For CuBr (zinc blende), the biaxial strain in the (001) plane giving a mean nearest-neighbour distance of 2.4413 Å, to within 0.0006 Å, was sought through a series of calculations with PBEsol in GPAW 26.7.0. Only the settings 0, +1, +2 and +3 % were open to calculation.

Starting at +2 %, the calculation returned 2.4373 Å. The value so far was too low. Since stretching a crystal usually moves its atoms apart, the next run used +3 %, which gave 2.4414 Å. With 2.4414 Å at +3 %, the target of 2.4413 Å was met after two runs. An interpolation between the runs gave about +2.98 % as the setting for exactly 2.4413 Å.